The strain along [1-100] under uniaxial stress at which the Poisson's ratio of AlN (wurtzite) reaches 0.2532 within 0.0006 is sought. It is determined by PBEsol calculations with Quantum ESPRESSO 7.5. Results can be obtained at -1.2, 0, +1.2 and +2.4 % and at no intermediate or additional settings.

At +2.4 %, a value of 0.2449 is obtained. With the end of the range already tried and found too low, the remaining settings all lay on one side. Of these, 0 % was chosen next. It gave 0.2532. With this, 0.2532 is matched within the tolerance after two runs, and the search is closed.